At which biaxial strain in the (110) plane does the in-plane stress of GaMoAs (I4mm) reach -5.411 GPa, within 0.800 GPa? Calculations with LDA in CP2K answer the question. Calculations are available only at -1.6, -0.8, +0.8 and +1.6 %.

Starting at -0.8 %, the result is -3.578 GPa. The value found up to this point is too high. More stretching needs more tensile stress, so the search moves to -1.6 %, where the result is -7.527 GPa. Neither -1.6 % nor -0.8 % gives a result within the tolerance, even though they are neighbours and the target of -5.411 GPa lies between their results. The closer one is -0.8 %, at -3.578 GPa. A straight-line estimate puts the target at about -1.17 %.